**Electron affinity of WMoSe4 (single layer) as a function of biaxial strain in its plane**

For WMoSe4 (single layer), the biaxial strain in its plane is sought at which the electron affinity equals 3.22 eV to within 0.03 eV. The runs are done with PBE0@PBE in GPAW 26.7.0. Before these calculations, all structures had been relaxed with r2SCAN. The available settings are limited to 0, +1, +2 and +3 %.

At +3 %, the first result is 3.60 eV.

With the extreme setting, the first result was too high. The search therefore continued on the one remaining side with +1 %, which gave 3.29 eV.

Continuing in the same direction, the next run at 0 % gives 3.13 eV.

No available setting meets the target of 3.22 eV. The results for the neighbouring settings 0 % and +1 % bracket it, but both lie outside the tolerance. +1 % comes closest, at 3.29 eV. A straight line between the two results crosses the target near +0.6 %.

The complete sequence of runs is given in the following table.

```
strain (%),electron affinity (eV)
3,3.60
1,3.29
0,3.13
```